We searched for the number of layers that brought the effective hole mass of BN (Fmm2) to 0.628 mₑ, to within 0.004 mₑ, using LDA calculations in GPAW 26.7.0. The atomic positions and cells came from an earlier relaxation with rev-vdW-DF2. Only a fixed set of settings was available for the simulations: 1, 2, 3 and 4 layers.

Starting at 4 layers, the calculation returned 0.709 mₑ. An extreme setting opened the search and produced a value above the target. The next step therefore went the only way left, to 3 layers, where the result was 0.676 mₑ. The change was in the right direction but too small, so 2 layers was tried next and gave 0.657 mₑ. Since the last step had not gone far enough, a run at 1 layer followed. It gave 0.626 mₑ. This result fell within the tolerance, so no further runs were needed. In all, the search took four runs.